Calculations at the r2SCAN+rVV10 level in the unnamed plane-wave code were used to locate the biaxial strain in the (100) plane at which Sn2Pb2TeSe2S (P4/mmm) attains a volume per atom of 28.4 Å³, to within 0.1 Å³. Runs can be carried out only at -0.75, 0, +0.75 and +1.5 %, with no intermediate settings.

The search starts at 0 % with a result of 28.6 Å³. With the current value too high, the choice of the next setting follows from the fact that stretching a crystal usually gives it more volume. Accordingly, -0.75 % is calculated next and yields 28.3 Å³. The result lies close enough to 28.4 Å³ to fall within the tolerance, and no further runs are needed.